The search covers 13 crystals that contain lithium, looking for one with an effective electron mass of 0.16 mₑ, within 0.04 mₑ. Each candidate is calculated separately with PBEsol in SIESTA 5.4.2. The atomic positions and cell shapes were taken from PBE relaxations done beforehand.

The table shows the band gap for every candidate, taken from earlier calculations.

```
candidate,structure,band gap (eV)
Cs4Na3LiSi2O8,P1,3.17
LiMn2InTe4,I-42m,1.17
LiTa2AgO6,Cmmm,1.51
SrLiLaTi3O9,P3m1,2.11
NaLiNb2O6,R3,3.13
Li2TaNbO6,R-3,2.65
SrLiLaSn3O9,P3m1,0.61
SrLiLaHf3O9,P3m1,3.39
SrLiLaZr3O9,P3m1,3.22
Cs2LiSbBr6,Amm2,0.42
KLiTa2O6,Cmmm,2.01
Li3AgBrCl3,I4mm,2.39
NaLiTa2O6,Cmmm,2.14
```

Earlier results for crystals that contain lithium show that those with a larger band gap mostly have a larger effective electron mass. This guides the choice of the next candidate. We begin with SrLiLaZr3O9. Its effective electron mass comes out as 1.06 mₑ. The result is too high. Aiming lower, we pick a candidate with a smaller band gap, namely SrLiLaSn3O9 with 0.61 eV, and obtain 0.18 mₑ. The value lies within the tolerance, which makes this crystal the answer to the search.